For Zr3Ti4NbSi8 (Pmm2), we look for the share of Zr replaced by Hf that gives a formation energy of -0.474 eV/atom within 0.002 eV/atom, using PBE calculations in VASP 6.6.1. The setup permits runs at 0, 33.3, 66.7 and 100 %. No intermediate or further settings enter the calculation.

The first run, at 100 %, gives -0.462 eV/atom.

An extreme setting opens the search, and its result exceeds the target. The remaining candidates therefore all lie on one side. The protocol now runs 33.3 % and records -0.483 eV/atom.

Drawing a straight line through the last two results, we expect the target at about 62 %. The run at 66.7 %, the nearest setting, yields -0.473 eV/atom.

That meets the tolerance, so no further run is needed.